## Finding the pressure that sets the lattice parameter b of MnBr2 (C2/m)

The task is to find the pressure at which MnBr2 (C2/m) has a lattice parameter b of 3.7581 Å, within 0.0080 Å. Each trial is a rev-vdW-DF2 calculation in VASP. The settings at which a run can be made are 0, 1.5, 3 and 4.5 GPa, and none besides.

A first calculation at 1.5 GPa yields 3.7757 Å.

Our value is too high at this stage. Since pressure usually shortens the lattice parameters, the next setting to try is 3 GPa, and it gives 3.7362 Å. The target of 3.7581 Å lies between the results for 1.5 GPa and 3 GPa, which are neighbouring settings, but neither result is within the tolerance. The closer of the two is 1.5 GPa, with 3.7757 Å. A straight line between the two results reaches the target at about 2.2 GPa.